Here it is shown how one of 10 crystals of space group Pnma that contain copper can be found with a lattice parameter b within 0.04 Å of 4.63 Å. Each calculation is made with r2SCAN in VASP 6.6.1 and covers a single candidate.

The mean atomic mass of each candidate is already known and is listed in the following table.

| candidate | mean atomic mass (u) |
|---|---|
| CuSbS2 | 62 |
| YCu | 76 |
| CuAgS | 68 |
| TaCuS3 | 68 |
| LaCu | 101 |
| Cu2Ge | 67 |
| CuAsO | 51 |
| CuSbSe2 | 86 |
| Ca2Cu | 48 |
| CuAsTe | 89 |

In earlier results for crystals of space group Pnma that contain copper, crystals with a higher mean atomic mass mostly showed a larger lattice parameter b. Candidates are therefore picked with this trend in mind.

The search is started with YCu. Its lattice parameter b comes out as 4.49 Å.

A higher mean atomic mass should bring the value up, so CuAsTe is chosen, with 89 u. Its result is 4.20 Å.

For CuAsTe, the result moved away from the target rather than towards it. It can be seen that mean atomic mass is not the only thing that matters. The search is therefore carried on. A higher mean atomic mass should bring the value up, so LaCu is chosen, with 101 u. Its result is 4.63 Å.

This result lies within the tolerance, and the search among the crystals is stopped here after three runs.